# The volume per atom of NbMoN2 (P-3m1) as a function of biaxial strain in the (10-10) plane, with a search for a target value

I look for the biaxial strain in the (10-10) plane at which the volume per atom of NbMoN2 (P-3m1) comes to 10.54 Å³, within 0.02 Å³, using PET-MAD-S 1.6 in UPET. I can give results for -1, 0, +1 and +2 % only, since these are the settings at which runs are possible.

My first run is at 0 % and yields 10.42 Å³. So far the result is too low, and stretching a crystal usually gives it more volume. I therefore tried +2 % next and got 10.68 Å³. A straight line through the last two runs reaches the target at about +0.9 %. The nearest available setting is +1 %, which gives 10.54 Å³. This falls within the tolerance, so I ended the search.